It is to be found which of 12 crystals that contain indium reaches a band gap of 0.737 eV to within 0.100 eV. For this, r2SCAN calculations in VASP are run on one candidate at a time. The crystal structures had been relaxed with LDA before these calculations were made.

Known values of the mean atomic mass are available for every candidate, as listed here.

| candidate | mean atomic mass (u) |
|---|---|
| ScGa2InO6 (P-3m1) | 39.5 |
| Y6ScInN8 (C2/m) | 50.3 |
| Al2GaInS6 (R3) | 43.1 |
| GaIn2Sb3 (Imm2) | 110.8 |
| ScGa2InO6 (P-6m2) | 39.5 |
| In2AsP (P3m1) | 83.9 |
| Ga2InAs3 (Imm2) | 79.8 |
| In2AgAu (Cmmm) | 133.6 |
| In4As3P (I-42m) | 89.4 |
| Al2InBSb4 (Pm) | 83.3 |
| InCoCuPd (F-43m) | 85.9 |
| In4Sb2AsN (R3m) | 99.0 |

In choosing candidates, use is made of earlier results for crystals that contain indium, in which a smaller band gap was mostly found where the mean atomic mass was higher. A first calculation was made for GaIn2Sb3, giving 0.302 eV. Since the result was too low, In4Sb2AsN was chosen next for its lower mean atomic mass of 99.0 u. A value of 0.000 eV was obtained. Contrary to the rule of thumb, In4Sb2AsN gave a value further from the target, which shows that the mean atomic mass does not decide the matter alone. The search was then continued. Since the result was too low, Ga2InAs3 was chosen next for its lower mean atomic mass of 79.8 u. A value of 0.734 eV was obtained. This crystal is therefore taken to be the one sought, and the search is concluded after three runs.